The question for this entry: which of 11 crystals of space group Amm2 has a mean nearest-neighbour distance of 2.02 Å, within 0.04 Å? We calculate the mean nearest-neighbour distance with PBEsol in VASP 6.6.1, one candidate at a time.

Each candidate's mean atomic mass is known in advance and given below.

```
candidate,mean atomic mass (u)
Ga4As3P,66.83
SnPbBiSbCl2O4,79.15
Zr3NbO8,41.21
In2Cu3Ag,88.02
K2PtI3Br,104.84
Ga4SbN3,55.33
KPbBr3,97.20
ZrTiPb2S6,74.59
ZrPN3,32.84
CaSn2PbO6,58.07
ZnCdSi4O10,28.13
```

Earlier results tell us that for crystals of space group Amm2, the mean nearest-neighbour distance is mostly larger when the mean atomic mass is higher. That guides the choice here.

The first candidate is ZrPN3. Its mean nearest-neighbour distance comes out as 1.73 Å.

Too low. The next candidate is Ga4SbN3, with a higher mean atomic mass of 55.33 u, and it gives 2.03 Å.

This is close enough to the target of 2.02 Å, and the search ends with this crystal after two runs.